### Matching a target effective electron mass within crystals of three elements

Which of 14 crystals of three elements comes to an effective electron mass of 0.536 mₑ, give or take 0.020 mₑ? To find out, PBEsol+D3(BJ) calculations in GPAW 26.7.0 are run for one candidate at a time. The geometries are taken from an earlier relaxation carried out with PBEsol. Earlier calculations give the band gap of each candidate, as listed in the table below.

| candidate | structure | band gap (eV) |
|---|---|---|
| AlAgO2 | P6_3/mmc | 1.56 |
| MgZnSe2 | R3m | 1.55 |
| Al2InP3 | P3m1 | 1.16 |
| Al3AsP2 | P3m1 | 1.25 |
| B4SbP3 | P-43m | 0.80 |
| CdCO3 | R-3c | 2.76 |
| LiHS | Pmc2_1 | 3.27 |
| CaSO4 | I4_1/a | 6.09 |
| Ca2PI | R-3m | 1.48 |
| Cs2SnCl6 | Fm-3m | 2.60 |
| Ge3SnSe8 | C2 | 1.26 |
| GeSn3Se8 | C2 | 1.11 |
| CdSiAs2 | I-42d | 0.58 |
| Li6MgF8 | Fm-3m | 8.40 |

Earlier results for crystals of three elements show that those with a larger band gap mostly have a larger effective electron mass, and this guides the choice of candidates.

The calculation for Al2InP3, the first candidate, yields an effective electron mass of 0.341 mₑ.

The value is too low, which points to a larger band gap. The next choice, Cs2SnCl6 at 2.60 eV, yields 0.548 mₑ.

The value is close enough to the target of 0.536 mₑ, so the search ends with this crystal.